Goal: among 12 bismuth-doped crystals, a crystal with a substitution energy of 1.603 eV (within 0.200 eV). Each candidate was run singly with r2SCAN in VASP.

The table below records the distance to the site's neighbours of the candidates, taken from earlier calculations.

| candidate | crystal structure | defect | mean distance to neighbours (Å) |
|---|---|---|---|
| MgCdTe2 | P3m1 | Bi-doped, cell of 36 atoms | 2.868 |
| Zn3SeS2 | P3m1 | Bi-doped, cell of 24 atoms | 2.609 |
| Cd3TeSe2 | P-3m1 | Bi-doped, cell of 24 atoms | 3.074 |
| Ge3Sn3TeSe5 | P3m1 | Bi-doped, cell of 36 atoms | 3.140 |
| Ni3Si | Cu3Au type | Bi-doped, cell of 32 atoms | 2.595 |
| Pd2Si | antifluorite | Bi-doped, cell of 24 atoms | 2.713 |
| Zr3SiO8 | Cmmm | Bi-doped, cell of 24 atoms | 2.229 |
| Mg2ZnO3 | P-3m1 | Bi-doped, cell of 24 atoms | 2.348 |
| Hf4CoIr3Sb4 | P-43m | Bi-doped, cell of 24 atoms | 2.981 |
| Ti3NbO8 | Pmm2 | Bi-doped, cell of 24 atoms | 2.253 |
| TiSi | Cmmm | Bi-doped, cell of 32 atoms | 2.932 |
| MgZn3O4 | P3m1 | Bi-doped, cell of 32 atoms | 2.226 |

Guide for the choice: in earlier results for bismuth-doped crystals, those with a larger distance to the site's neighbours mostly had a lower substitution energy.

The first crystal calculated was Bi-doped MgZn3O4, with a result of 6.359 eV.

The last result was above the target. Next was Bi-doped MgCdTe2, chosen for its larger distance to the site's neighbours of 2.868 Å, and it gave 2.314 eV.

The last two results, joined by a straight line, placed the target near a distance to the site's neighbours of 2.981 Å. The nearest candidate left, Bi-doped Hf4CoIr3Sb4 at 2.981 Å, was run next and gave 1.089 eV.

Fitting a straight line to the last two results pointed to a distance to the site's neighbours of about 2.934 Å. Next was Bi-doped TiSi, with 2.932 Å, the nearest available. Result: 1.964 eV.

Stopped the search after four runs. The results and the search rule placed the distance to the site's neighbours of the wanted crystal between 2.932 Å and 2.981 Å. No remaining candidate had a distance to the site's neighbours in that range. The closest was Bi-doped TiSi, with 1.964 eV.